At which strain along [100] under uniaxial stress does the transverse strain of CaCoO2 (P4/mmm) reach −0.3 %, within 0.1 %? I answer this with PBE calculations in VASP. Available settings: -1.6, -0.8, +0.8 and +1.6 %. Calculations at other settings are not possible.

Run one, at −1.6 %: 0.6 %.

So far the result is too high. Because a crystal that is stretched in one direction usually shrinks across it, the next run used +0.8 %. It gives −0.3 %. The value is close enough to −0.3 %, so I end the search after two runs.